Using PBE in Quantum ESPRESSO, we search for the biaxial strain in the (001) plane that gives TaNbO5 (Pmn2_1) a band gap of 2.32 eV, within 0.01 eV. At settings other than 0, +0.8, +1.6 and +2.4 %, no runs could be done.

The first run, at +0.8 %, gives 2.27 eV. Too low so far, and with only one run the direction is not known. A second run at +2.4 % gives 2.38 eV. From a straight line through the last two runs, the target should be reached near +1.53 %. The run at +1.6 %, the nearest available setting, gives 2.32 eV. This is within the tolerance, so the search ended after three runs.

The following table gives every run from this section in the order of calculation.

```
strain (%)  band gap (eV)
0.8                  2.27
2.4                  2.38
1.6                  2.32
```